### Strain along [0001] under uniaxial stress required for a given mean nearest-neighbour distance of RhPb (P6/mmm)

The task is to determine the strain along [0001] under uniaxial stress at which the mean nearest-neighbour distance of RhPb (P6/mmm) reaches 2.786 Å, within 0.001 Å. This is addressed by calculations with LDA in SIESTA. Only the following settings can be evaluated: 0, +0.5, +1 and +1.5 %.

An initial run is made at 0 % and gives 2.767 Å. At this stage the result is too low. It is known that stretching a crystal usually moves its atoms apart. The search therefore moves to +0.5 %, where the value is 2.773 Å. Drawing a straight line through the two most recent results gives an estimate of about +1.58 %. At +1.5 %, the nearest setting available, the value is 2.786 Å. This is within the tolerance of the target, and the search ends.